The question is which of 13 crystals with the cubic Laves structure has a longitudinal speed of sound of 4.4 km/s, within 0.1 km/s. The longitudinal speed of sound is calculated for one candidate at a time with PET-OMat-S in UPET 0.3.1.

Known in advance, the mean atomic mass of the candidates is shown below.

| candidate | mean atomic mass (u) |
|---|---|
| KBi2 | 152.35 |
| YAl2 | 47.62 |
| SrAl2 | 47.19 |
| SrPd2 | 100.15 |
| ScAl2 | 32.97 |
| Ti2Ta | 92.23 |
| TaCo2 | 99.61 |
| ScNi2 | 54.11 |
| HfZn2 | 103.08 |
| LaAl2 | 64.29 |
| LuAl2 | 76.31 |
| NaPt2 | 137.72 |
| Co2W | 100.57 |

Among crystals with the cubic Laves structure, a higher mean atomic mass has mostly gone with a lower longitudinal speed of sound in earlier results. The choice of candidates follows this trend.

Starting with NaPt2, the calculation gives 3.9 km/s. With the result too low, HfZn2 is chosen for its lower mean atomic mass of 103.08 u. It yields 4.4 km/s. That value lies close enough to 4.4 km/s, and this crystal ends the search after two runs.